Finding a crystal with a wanted band gap among crystals that contain gallium

In this example, the question is which of 10 crystals that contain gallium has a band gap of 4.94 eV, within 0.08 eV. We calculate the band gap for one candidate at a time, using TM in VASP 6.6.1.

Earlier calculations give the mean nearest-neighbour distance of each candidate, listed in the table below.

| candidate | structure | mean nearest-neighbour distance (Å) |
|---|---|---|
| GaMo2C | P6_3/mmc | 2.2693 |
| GaBi | zinc blende | 2.7342 |
| Ga2AsP | R3m | 2.3754 |
| LuAl2GaO6 | P4/mmm | 1.9730 |
| MgTiGaIr | F-43m | 2.6787 |
| Al2GaSb2P | Imm2 | 2.4617 |
| ScGa5N6 | P3m1 | 1.9686 |
| Al3GaO6 | R3 | 1.8719 |
| ScGa2 | P6/mmm | 2.6239 |
| Al2GaCd3Bi3Te3 | Cm | 2.7148 |

Here a trend helps: among crystals that contain gallium, a larger mean nearest-neighbour distance mostly goes with a smaller band gap, according to earlier results. This guides which candidate to try next. To start, we calculate MgTiGaIr and obtain 1.13 eV. That falls short, so the next candidate is Al3GaO6, with a smaller mean nearest-neighbour distance of 1.8719 Å. Its result is 4.93 eV. This crystal matches the target, which ends the search after two runs.